The aim is to find the biaxial strain in the (0001) plane at which TiS2 (CdI2 type) has a volume per atom of 19.82 Å³, within 0.04 Å³. The volume per atom is calculated with r2SCAN+rVV10 in VASP. The available settings are restricted to -1, 0, +1 and +2 %.

The first run, at 0 %, gives 19.24 Å³. The current value is too low. Since stretching a crystal usually gives it more volume, the next run moves to +2 %, which gives 19.82 Å³. The result matches 19.82 Å³ within the tolerance. The search ends here.